**Choosing the pressure at which SiC (R3m) attains a required lattice parameter c**

We want the pressure at which SiC (R3m) has a lattice parameter c of 58.7588 Å, within 0.0500 Å. To find it, runs are made with Tersoff in LAMMPS. The choice of settings is limited to 0, 4, 8 and 16 GPa, and no further values can be calculated.

We begin at 0 GPa, which gives 59.8741 Å. The current value is too high. It is known that pressure usually shortens the lattice parameters, so the appropriate next step is 8 GPa, for which the value is 59.2127 Å. Drawing a straight line through the last two results, we expect the target at about 13.5 GPa. The nearest setting we can use is 16 GPa. It gives 58.7833 Å. This is within the tolerance of the target, and the search is complete.